### A crystal with a chosen effective hole mass from among crystals of space group I-4

Using the unnamed code with PBEsol, we calculate the effective hole mass of 11 crystals of space group I-4, one at a time, until one reaches 0.22 mₑ within 0.03 mₑ.

From earlier calculations, the candidates have the following values of minimum direct gap.

\begin{tabular}{lr}
\hline
candidate & minimum direct gap (eV) \\
\hline
In5AsP4 & 0.4 \\
GaCu2BSe4 & 0.9 \\
CaIn2Te4 & 1.3 \\
GaInTe5 & 0.9 \\
LiAgB2Te4 & 1.4 \\
LiIn2AgTe4 & 0.8 \\
LiAgB2Se4 & 2.0 \\
LiAgB2S4 & 2.4 \\
Be2GeSnAs4 & 0.8 \\
LiGaSnS4 & 2.2 \\
AlGaAu2S4 & 0.3 \\
\hline
\end{tabular}

Among crystals of space group I-4, a larger minimum direct gap has mostly gone with a larger effective hole mass in earlier results. We use this to pick candidates. Our first calculation, for In5AsP4, yields 0.08 mₑ. The result is below the target. Next is LiIn2AgTe4, with a larger minimum direct gap of 0.8 eV, giving 0.23 mₑ. That matches the target of 0.22 mₑ, so this is the crystal sought.